Here is a search problem. For Ba2ZrTiO6 (P4/mmm), at which pressure does the lattice parameter c come to 3.968 Å within 0.005 Å? The runs use PBEsol+D3(BJ) in the unnamed code. Keep in mind that results can be obtained for 0, 4, 8, 12 and 16 GPa only, so those are the settings we can check.

At 0 GPa, the first calculation gives 4.074 Å. So far the result is too high. Here it helps that pressure usually shortens the lattice parameters. Following that, we move to 4 GPa, which gives 4.044 Å. Using a linear estimate through the last two points gives about 14.1 GPa. The nearest setting is 16 GPa, and there the value is 3.970 Å. That is close enough to the target of 3.968 Å, and we can stop.